This experiment searches 10 crystals of three elements for a formation energy of -1.03 eV/atom, allowing 0.04 eV/atom either way. Each candidate is calculated separately with LDA, using VASP 6.6.1. The following values of mean nearest-neighbour distance come from earlier calculations on the candidates.

```
candidate,mean nearest-neighbour distance (Å)
CuAg5Sn6 (P-3m1),2.716
CdHgS2 (P-4m2),2.507
Ag3Au3Sn2 (Pmm2),2.895
ZrTaSi4 (Pmma),2.531
Ta3NbC4 (R-3m),2.209
Nb2CN (Pmmn),2.176
Lu2SiGe (Pmn2_1),2.662
LaLu3B (Pm-3m),2.674
YAlO3 (P6_3/mmc),1.916
TiNi6Si4 (P-6m2),2.261
```

In earlier results for crystals of three elements, those with a larger mean nearest-neighbour distance mostly also had a higher formation energy. This trend is used to decide which candidate to try next.

Candidate 1 is LaLu3B, giving 0.04 eV/atom.

Because the last result exceeds the target, TiNi6Si4 is taken next for its smaller mean nearest-neighbour distance of 2.261 Å. Its result is -0.69 eV/atom.

Assuming a linear relation through the last two results, the target corresponds to a mean nearest-neighbour distance of about 2.069 Å. The remaining candidate closest to this is Nb2CN, with a mean nearest-neighbour distance of 2.176 Å, and it yields -1.05 eV/atom.

That is within the tolerance, so this is the crystal the search was meant to find.